Question: at which pressure does the lattice parameter a of Al2GaSb3 (P3m1) reach 4.37 Å, within 0.01 Å? Calculations with PET-OMat-S in UPET 0.3.1 are used to find out. We can set up runs at 0, 1, 2, 3 and 4 GPa and at no other setting.

First run at 3 GPa: 4.32 Å. Current value too low. As pressure usually shortens the lattice parameters, 1 GPa is the setting to try now. It gives 4.37 Å. That is within the tolerance of the target, so the search stops here.